**Screening crystals that contain indium for density**

To find which of 9 crystals that contain indium has a density of 8.5 g/cm³ within 0.2 g/cm³, candidates are calculated singly with PET-OMAD-S in UPET.

The mean atomic mass is already known for each candidate:

<table>
<tr><th>candidate</th><th>structure</th><th>mean atomic mass (u)</th></tr>
<tr><td>InAlN2</td><td>Pm</td><td>42.45</td></tr>
<tr><td>In3Ag3Te5Se</td><td>Cm</td><td>115.42</td></tr>
<tr><td>Li2AlInSe4</td><td>I-4</td><td>58.95</td></tr>
<tr><td>GaInP2</td><td>R-3m</td><td>61.62</td></tr>
<tr><td>Al3InBAs5</td><td>R3m</td><td>58.12</td></tr>
<tr><td>InCu3</td><td>P-3m1</td><td>76.36</td></tr>
<tr><td>HfInRh2</td><td>Heusler</td><td>124.78</td></tr>
<tr><td>Zr4AlIn</td><td>P-6m2</td><td>84.45</td></tr>
<tr><td>Al3In3PN5</td><td>P3m1</td><td>43.87</td></tr>
</table>

The choice among crystals that contain indium is guided by earlier results. Within crystals that contain indium, a higher mean atomic mass mostly comes with a higher density.

HfInRh2 comes first and gives a density of 12.6 g/cm³.

The target lies below this value, so InCu3, at a lower mean atomic mass of 76.36 u, is calculated next: 8.8 g/cm³.

Too high, so the search moves to a lower mean atomic mass. GaInP2, with 61.62 u, gives 5.6 g/cm³.

Expected range for the mean atomic mass: 61.62 u to 76.36 u, from the results so far and the search rule. Target: 8.5 g/cm³. No untried candidate falls inside this range. Nearest computed value: 8.8 g/cm³, for InCu3.